# Finding the strain along [001] under uniaxial stress that gives Ga2In2SbAs2P (Pmm2) a wanted uniaxial stress

Question: what strain along [001] under uniaxial stress gives Ga2In2SbAs2P (Pmm2) a uniaxial stress of 0.90 GPa, within 0.09 GPa? Runs at several settings with PBEsol in VASP 6.6.1 answer it. The calculations are limited to -1.6, -0.8, +0.8 and +1.6 %, and no other settings are possible.

At -1.6 % the result is -0.88 GPa. Current value: too low. Because more stretching needs more tensile stress, the search moves toward +0.8 %. Result: 0.46 GPa. Drawing a straight line through the last two points puts the target near +1.59 %. We run at +1.6 %, the closest setting, and get 0.94 GPa. That is close enough to the target 0.90 GPa, and the search ends after three runs.